Finding among films with (001) faces that contain platinum a crystal with a target density of states near the Fermi level

We searched among 11 films with (001) faces that contain platinum for one with a density of states near the Fermi level of 2.14 states/eV per atom, within 0.07 states/eV per atom, calculating the density of states near the Fermi level of one candidate at a time with PBE in VASP. Before the search, we gathered the mean nearest-neighbour distance of each candidate from earlier calculations:

```
candidate        crystal structure                     film  mean nearest-neighbour distance (Å)
PtBi2(001)                    Pa-3                   10.3 Å                                2.765
PtSn4(001)                    Ccce                    6.5 Å                                2.673
Ni4PtSi5(001)                    –  11 Å, Pt at the surface                                2.365
Fe2NiPt3(001)                 P2/m                    6.6 Å                                2.630
Pd2Pt(001)                  I4/mmm                   11.9 Å                                2.773
AlCo2Ni2Pt(001)                  –  13 Å, Al at the surface                                2.528
Pd3Pt2(001)                      –  10 Å, Pt at the surface                                2.762
CoPtSi2(001)                  P2_1                   14.4 Å                                2.361
AlPt(001)                    P2_13                    7.4 Å                                2.546
Cu2Pt(001)                    Immm                   11.9 Å                                2.591
PtBiTe(001)                  P2_13                   10.2 Å                                2.734
```

The choice was guided by earlier results for films with (001) faces that contain platinum: among them, a larger mean nearest-neighbour distance mostly came with a higher density of states near the Fermi level.

A first run was made for PtBi2(001), giving 0.45 states/eV per atom.

The value lay below the target, so the search moved to a larger mean nearest-neighbour distance. For Pd2Pt(001), with 2.773 Å, the calculation gave 2.10 states/eV per atom.

This crystal fell within the tolerance, so the search was complete after two runs.